To find a crystal with an elastic constant C13 of 164.2 GPa, within 2.0 GPa, candidates from a set of 12 crystals that contain yttrium are calculated one by one. The calculations use MACE-MPA-0+D3(BJ) in MACE.

For each candidate, the mean nearest-neighbour distance is already known from previous calculations. These values are listed below.

```
candidate  structure  mean nearest-neighbour distance (Å)
YGaO3            R32                                2.077
YScInN3         P3m1                                2.321
YScAl2O6          R3                                1.974
YSc4N5          R-3m                                2.271
YAlN2           P3m1                                1.990
La5YO9          P3m1                                2.392
KYSi2O6        I-42m                                1.940
YSc3B4O12        R32                                1.534
Y4As2Se3       P-6m2                                2.816
LaYAl2O6      P4/mmm                                2.022
YSc3AlN5         R3m                                2.221
Y2GaInO6       P-6m2                                2.071
```

Among crystals that contain yttrium, earlier results suggest that the elastic constant C13 mostly falls as the mean nearest-neighbour distance rises. The search uses this to choose the next candidate. First, Y2GaInO6 is calculated. Its elastic constant C13 is 131.1 GPa. Too low, so the next choice is KYSi2O6, whose mean nearest-neighbour distance is smaller (1.940 Å). The result is 163.1 GPa. This crystal meets the target of 164.2 GPa, which ends the search.